A search over the share of Sb replaced by P for the Young's modulus of Al2SbAs (R3m)

Using MACE-MPA-0+D3(BJ) as run in MACE 0.3.16, calculations are performed for Al2SbAs (R3m) at several values of the share of Sb replaced by P until its Young's modulus lies within 1.0 GPa of 86.3 GPa. For this question, the available settings are 0, 33.3, 66.7 and 100 %. Runs at any setting in between cannot be made.

The initial run is made at 0 % and gives 74.9 GPa. With the first run at an extreme setting and its value too low, all remaining choices lay on one side. Of these, 66.7 % was taken next. Its result was 96.0 GPa. A linear estimate from the last two points puts the target at roughly 36 %. The next run is therefore made at 33.3 %, the nearest available setting, and gives 86.7 GPa. This is close enough to the target to end the search, which took three runs in total.